**Biaxial strain in the (100) plane needed to reach a target in-plane stress in PtSnS4 (C2/m)**

Using PBE+D3(BJ) in VASP, we determine at which biaxial strain in the (100) plane the in-plane stress of PtSnS4 (C2/m) comes to 1.6 GPa, within 0.3 GPa. Calculations are available only at the following settings: -2, -1, +1 and +2 %.

The search starts at −1 %, and the value there is −1.7 GPa.

The value so far is too low. Since more stretching needs more tensile stress, the next setting to try is +1 %, which gives 1.6 GPa. That result is close enough to the target of 1.6 GPa, and no further runs are needed.